**Screening crystals that contain lutetium for a given elastic constant C33**

We search 13 crystals that contain lutetium for an elastic constant C33 of 109.57 GPa, allowing 10.00 GPa. The elastic constant C33 of each candidate is computed separately with PET-OMat-S in UPET 0.3.1. Known values of the volume per atom, from earlier calculations, are as follows:

```
candidate           volume per atom (Å³)
LuMnCoO4 (R3m)                    12.370
LuCo3Ag2 (P6/mmm)                 15.990
LuMgGa3In3 (P-4m2)                21.930
Lu3Mn3Ga2Si (P-6)                 18.296
Lu3AsSe3 (R3m)                    24.074
LuGaIn2O6 (P-6m2)                 13.194
LuScAl2O6 (P-3m1)                 11.017
LuFe2B2C (I4/mmm)                 10.762
Lu2NiSi3 (P-6m2)                  17.480
LuSc2N3 (P-3m1)                   12.166
LaLuH6 (R-3m)                      9.338
LuMgZn3In3 (P-4m2)                20.793
Lu5Sn3 (P6_3/mcm)                 26.538
```

Candidates are chosen using a trend seen in earlier results for crystals that contain lutetium. Those with a larger volume per atom mostly show a lower elastic constant C33.

1. Starting with Lu3AsSe3, we obtain 64.11 GPa.
2. Since the value is below the target, we turn to LuMgGa3In3, with a smaller volume per atom of 21.930 Å³. It returns 75.13 GPa.
3. The straight line through the last two results reaches the target at a volume per atom of about 15.230 Å³. Next is LuCo3Ag2, whose volume per atom of 15.990 Å³ is nearest, and the result is 229.63 GPa.
4. Linear estimate from the last two results: a volume per atom of about 20.606 Å³. The nearest remaining candidate, LuMgZn3In3 at 20.793 Å³, gives 75.67 GPa.
5. From the last two results, a linear estimate points to a volume per atom of roughly 19.735 Å³. Among those left, Lu3Mn3Ga2Si is closest with 18.296 Å³. It returns 116.99 GPa.

The result is close enough to 109.57 GPa, and this crystal completes the search.